At which share of Pt replaced by Au does the transverse speed of sound of Pt (fcc) come to 1.27 km/s, within 0.02 km/s? We answer this with EAM calculations in LAMMPS. Calculations are available only at 0, 12.5, 50, 75 and 100 %.

We begin at 100 %, which gives 1.20 km/s. Because the first run, at the end of the range, produced a value below the target, the search continued on the only side left. The run at 50 % gave 1.35 km/s. A straight line through the last two runs reaches the target at about 77 %. The nearest available setting, 75 %, gives 1.26 km/s. This value falls within the tolerance, and no further runs are needed.